### Locating the biaxial strain in the (001) plane at which Ti4Nb3Al9 (P4/mmm) attains a required density

We sought the biaxial strain in the (001) plane at which the density of Ti4Nb3Al9 (P4/mmm) reaches 4.78 g/cm³, within 0.01 g/cm³, using PET-OMAD-S calculations in UPET. Runs are available at -3, -2, -1 and 0 % and at no other settings.

Starting at -2 %, we obtain 4.74 g/cm³. Because stretching a crystal usually lowers its density, a result that is too low points towards -3 %. The calculation at that setting gives 4.78 g/cm³. This lies within the tolerance, and the search ends here.